Search over pressure for a target lattice parameter b of H3C8N2O2 (P2_1)

To find the pressure giving H3C8N2O2 (P2_1) a lattice parameter b of 8.36 Å (tolerance 0.01 Å), a series of PET-OMAD-S+D3(BJ) calculations was run in UPET 0.3.1. Calculations are available only at the following settings: 0, 1.5, 3, 4.5 and 6 GPa.

The search starts at 4.5 GPa, with a result of 8.25 Å. The current result is too low. Since pressure usually shortens the lattice parameters, the next run uses 3 GPa, on the side this indicates. It gives 8.28 Å. A straight line through the last two points meets the target at about -1.0 GPa, so the next run is at 0 GPa, the nearest available setting. It gives 8.36 Å. The result is within the tolerance, so no further runs are needed. Total: three runs.

All runs are summarised below in the order of execution.

| pressure (GPa) | b (Å) |
|---|---|
| 4.5 | 8.25 |
| 3 | 8.28 |
| 0 | 8.36 |